# A search among cadmium-doped crystals for a given maximum gap near the Fermi level

The search looks among 11 cadmium-doped crystals for one with a maximum gap near the Fermi level of 3.73 eV ± 0.10 eV. Candidates are calculated one by one with r2SCAN in the unnamed plane-wave code.

The table below lists the distance to the site's neighbours of every candidate, taken from earlier calculations.

```
candidate    crystal structure                      defect  mean distance to neighbours (Å)
ScGaO3                      Cm  Cd-doped, cell of 30 atoms                             2.31
Ga2In5As5P2                R3m  Cd-doped, cell of 56 atoms                             2.57
Li2AlGaO4               C222_1  Cd-doped, cell of 32 atoms                             2.26
LiNb3O8                   Cmcm  Cd-doped, cell of 48 atoms                             2.04
AlIn5AsP5                 P3m1  Cd-doped, cell of 48 atoms                             2.59
Cs2YAgF6                 Fm-3m  Cd-doped, cell of 40 atoms                             2.48
ZnSnAs2                  I-42d  Cd-doped, cell of 32 atoms                             2.61
Al4Ga4As5P3                 Pm  Cd-doped, cell of 32 atoms                             2.55
Ga3InP4                   Amm2  Cd-doped, cell of 32 atoms                             2.49
In4SeS5                     C2  Cd-doped, cell of 40 atoms                             2.70
MgSe               zinc blende  Cd-doped, cell of 54 atoms                             2.65
```

Earlier results show a trend for cadmium-doped crystals. Those whose distance to the site's neighbours is larger mostly have a smaller maximum gap near the Fermi level, and this guides the selection.

The search begins with Cd-doped Al4Ga4As5P3, which gives 1.42 eV.

The result falls short of the target. Moving to a smaller distance to the site's neighbours, we take Cd-doped Li2AlGaO4 (2.26 Å), which gives 3.75 eV.

This crystal meets the target of 3.73 eV, and the search stops here.